**Locating a crystal with a given formation energy among crystals that contain niobium**

Among 12 crystals that contain niobium, we look for one with a formation energy of -0.6110 eV/atom, within 0.0400 eV/atom. Each candidate is calculated in turn, using PET-OMat-S in UPET. We already have the mean nearest-neighbour distance for each candidate from previous calculations:

```
candidate    structure  mean nearest-neighbour distance (Å)
Nb2VSn            Ama2                                2.648
TaNbN2            Pmm2                                2.230
ZrTiNb2N4          R3m                                2.199
Hf2Ta2NbCN4         Cm                                2.179
Nb2MoN3         P4/mmm                                2.163
NbSn2             Fddd                                2.903
Nb6CoRh           Pm-3                                2.633
ZrNb2MoN4         P3m1                                2.235
Ta3Nb2C5          R-3m                                2.236
TaNbV             Imma                                2.746
NbPd3           I4/mmm                                2.784
HfNbGe2           R-3m                                2.661
```

Earlier results for crystals that contain niobium show that those with a larger mean nearest-neighbour distance mostly have a higher formation energy. This guides the choice of the next candidate.

1. We calculate TaNbV first and obtain 0.0304 eV/atom.
2. The result lies above the target. We therefore move to Ta3Nb2C5, with a smaller mean nearest-neighbour distance of 2.236 Å, and obtain -0.5933 eV/atom.

This result is within the tolerance of the target value, so the search stops, having needed two runs.